The aim is to find the pressure at which the lattice parameter a of AlGa2InSb4 (Cm) reaches 14.467 Å, within 0.020 Å. This is determined by calculations with PBEsol in GPAW. Calculations are available only at the following settings: 0, 1.5, 3, 4.5 and 6 GPa.

The first run, at 0 GPa, gives 14.591 Å. With the value too high, the relation that pressure usually shortens the lattice parameters determines the side on which to continue. The run at 1.5 GPa returns 14.456 Å. This is sufficiently close to 14.467 Å, and the search concludes at this point.